We want to know at which strain along [110] under uniaxial stress the transverse strain of SnPb4Te2S3 (I4mm) comes to -0.067 %, allowing a deviation of 0.020 %. Calculations with LDA in SIESTA give the answer. You may choose only among -2, -1, +1 and +2 %, since no other settings can be run.

The first run, at -2 %, gives 0.193 %.

At this point the value is too high. It is known that a crystal that is stretched in one direction usually shrinks across it, so the search moves to +1 %. The result there is -0.067 %.

That is close enough to -0.067 %, and no further runs are needed.